## Finding the number of layers that gives HfSe2 (CdI2 type) a chosen electron affinity

The aim is to find the number of layers at which HfSe2 (CdI2 type) has an electron affinity of 4.96 eV, within 0.01 eV. The runs use PBE+D3(BJ) in GPAW 26.7.0. Calculations are available only at 1, 2, 3 and 4 layers.

A first calculation at 4 layers yields 5.09 eV. A result that is too high at an extreme setting leaves settings on one side only. The search therefore continued with 3 layers. This run gave 5.07 eV. The value moved toward the target but did not reach it. So 1 layer is tried next. It gives 4.96 eV. This is within the tolerance, and the search ended.